### Finding the share of Ir replaced by Rh at which Co3Ir (P-6m2) reaches a given net spin moment per atom

The target is a net spin moment per atom of 1.394 μB for Co3Ir (P-6m2), with a tolerance of 0.005 μB. The setting to be varied is the share of Ir replaced by Rh. All runs use RPBE in GPAW. The crystal structures had been relaxed beforehand with PBE. Calculations are available only at the following settings: 0, 33.3, 66.7 and 100 %.

The first setting is 0 %. It gives 1.351 μB. The value from the first run is too low. That run used the outermost setting, so nothing lies further in that direction. We therefore turn to 33.3 %, and obtain 1.392 μB. The result is close enough to 1.394 μB. The search is complete after two runs.